**Which biaxial strain in the (0001) plane gives BaMg2Sb2 (P-3m1) the in-plane stress we want?**

Calculations with PBEsol, run in VASP 6.6.1, are used here to find the biaxial strain in the (0001) plane that brings the in-plane stress of BaMg2Sb2 (P-3m1) to −1.46 GPa within 0.10 GPa. Here the choice is restricted: a run can be set up at -1.6, -0.8, +0.8 and +1.6 %, but nowhere else.

Starting at −0.8 %, the calculation gives −0.68 GPa. The result so far is too high, and physics points the way: more stretching needs more tensile stress. Moving accordingly to −1.6 % gives −1.41 GPa. That meets the target within the tolerance, so no further runs are needed.